**Target mean nearest-neighbour distance of Cs3GaCl6 (Fm-3m): scan over share of Cs replaced by K**

The question was at which share of Cs replaced by K the mean nearest-neighbour distance of Cs3GaCl6 (Fm-3m) would come to 2.7611 Å, with a tolerance of 0.0030 Å. Calculations with PBEsol in GPAW were used to answer it. Only the settings 0, 33.3, 66.7 and 100 % were accessible to the calculations.

At 100 %, the first calculation gave 2.6795 Å. The first result, obtained at the end of the available range, was too low. Only one direction was left to search, and 33.3 % was tried next. It gave 2.7541 Å.

The result improved but still missed the target, so the search moved further, to 0 %, giving 2.7608 Å. The value fell within the tolerance around the target of 2.7611 Å, which ended the search.